I want the mean nearest-neighbour distance of CsCaCl3 (cubic perovskite) to come to 2.848 Å, within 0.003 Å, and I search for the biaxial strain in the (110) plane that achieves this with r2SCAN+rVV10 calculations in the unnamed code. Keep in mind that the calculations cover just -3, -1.5, 0, +1.5 and +3 %. Values in between were not computed.

Starting at 0 %, I obtain 2.905 Å. The value so far is too high. Since stretching a crystal usually moves its atoms apart, I know which side to search on, and I try −1.5 % next. It gives 2.876 Å. Drawing a straight line through the last two results, I expect the target near −2.9 %. I run the closest available setting, −3 %, and get 2.847 Å. Close enough: the search finishes here, after three runs in total.